The aim was to find the biaxial strain in the (001) plane at which GaB5P6 (Cm) attained a volume per atom of 13.4 Å³ within 0.1 Å³. Calculations were performed with PBE in VASP. Only the settings -0.75, 0, +0.75 and +1.5 % were available for the calculations.

At +0.75 %, the initial run resulted in 13.2 Å³. Because stretching a crystal usually gives it more volume and the last result was too low, the search proceeded to +1.5 %. This run gave 13.4 Å³. The result was accordingly accepted as matching the target of 13.4 Å³, and the search was stopped.